**Screening band gaps of crystals that contain germanium**

Search among 10 crystals that contain germanium for one with a band gap of 2.60 eV, with a tolerance of 0.10 eV. The band gap of each candidate is calculated in turn, with AM05 in VASP 6.6.1. The geometries used here come from an earlier relaxation with LDA.

Known mean atomic mass for all candidates:

```
candidate     structure  mean atomic mass (u)
ZrSiGe2O8          Immm                 32.71
ZrSiGe2O8          Cmmm                 32.71
ZrSiGe2O8          Imm2                 32.71
Ba2Ge2Te3Se3         Cm                103.96
TiSiGe             Fdd2                 49.53
Si2Ge3SnN8           Pm                 36.06
Pt7Si2Ge2          P3m1                142.45
ZnAg2GeS4           I-4                 60.25
CoNiGe2          Pmc2_1                 65.72
ZrSiGe2O8          Cmm2                 32.71
```

Earlier results for crystals that contain germanium show that those with a higher mean atomic mass mostly have a smaller band gap. This guides the choice among the candidates.

A first calculation on TiSiGe returns 0.00 eV.

Below target, so the next pick is ZrSiGe2O8 (Immm), whose mean atomic mass, 32.71 u, is lower. Result: 2.65 eV.

That matches the target within tolerance, and the search ends with this crystal.